# Targeting a given band gap within crystals of space group R3m

Calculations with PBE+D3(BJ) in CP2K 2026.2 were performed for one candidate at a time, to identify which of 11 crystals of space group R3m has a band gap of 0.40 eV within 0.06 eV. Prior to these calculations, the crystal structures were relaxed with PBEsol.

Each candidate is listed below with its mean atomic mass, which was available before the search.

```
candidate   mean atomic mass (u)
In5SbAs3P                   95.2
ZnCuSe2                     71.7
ZnSiCS                      34.4
Al5As2P3                    37.8
MgZn3CdS5                   49.3
GaInN2                      53.1
Ga4InSbAs4                  81.5
LiInPI                      69.9
B2SbP                       43.6
Li4Ag2PbBi                  82.5
ZnGaTlO4                    57.6
```

The choice of candidates relied on earlier results for crystals of space group R3m, in which the band gap is mostly smaller where the mean atomic mass is higher.

First, Al5As2P3 was calculated. The result is 1.41 eV. The value lies above the target. ZnCuSe2, whose mean atomic mass is higher at 71.7 u, was calculated next and gives 0.00 eV. A straight line through the last two results puts the target at a mean atomic mass of about 62.1 u. Of the remaining candidates, ZnGaTlO4 (57.6 u) comes nearest and gives 0.43 eV. With this result within the tolerance, the search is complete. It required three runs.